### Finding a crystal with a chosen formation energy among crystals of space group P6_3mc that contain tellurium

We want a crystal with a formation energy of -0.427 eV/atom, give or take 0.030 eV/atom, from a set of 9 crystals of space group P6_3mc that contain tellurium. Each candidate gets its own r2SCAN calculation in the unnamed plane-wave code.

For reference, the table below gives the volume per atom of the candidates, taken from earlier calculations.

| candidate | volume per atom (Å³) |
|---|---|
| LaTeF | 28.216 |
| Zn2CdTe3 | 30.736 |
| ZnTe | 28.596 |
| BiTeF | 27.951 |
| HgZnTe2 | 31.902 |
| Zn3PbTe4 | 32.650 |
| Zn3CdTe4 | 30.158 |
| MgZn2Te3 | 30.285 |
| Zn2HgTe3 | 30.796 |

Earlier results for crystals of space group P6_3mc that contain tellurium show that those with a larger volume per atom mostly have a higher formation energy. We use this to choose the next candidate.

1. The search opens with LaTeF, whose formation energy is -2.871 eV/atom.
2. The last result sits below the target. Next comes Zn3PbTe4, with its larger volume per atom of 32.650 Å³, and it gives -0.429 eV/atom.

This is the crystal we were looking for, so the search stops here.